Problem: at which shear strain between [100] and [010] does the Fermi velocity of GeSn (Fmmm) reach 8.781 ×10⁵ m/s, to within 0.030 ×10⁵ m/s? We answer this with LDA calculations in GPAW. The structures used here were not relaxed with the same method: they had been relaxed with r2SCAN beforehand. Keep in mind that calculations are available only at 0, +1.2, +2.4 and +3.6 %, so the answer has to be one of these settings.

At 0 %, the first calculation yields 8.975 ×10⁵ m/s. Result of the first run, at an extreme setting: too high. Settings on one side are therefore excluded, and +1.2 % is run next. It gives 8.936 ×10⁵ m/s. Continuing in the same direction to +2.4 %, we find 8.841 ×10⁵ m/s. A linear estimate from the last two points puts the target near +3.2 %. We take the closest setting, +3.6 %, and obtain 8.709 ×10⁵ m/s. Between +2.4 % and +3.6 % there is no further setting to try, and neither of them is within the tolerance of the target, which lies between their results. The best we can report is +2.4 %, giving 8.841 ×10⁵ m/s. If we draw a straight line between the two results, it crosses 8.781 ×10⁵ m/s near +2.9 %.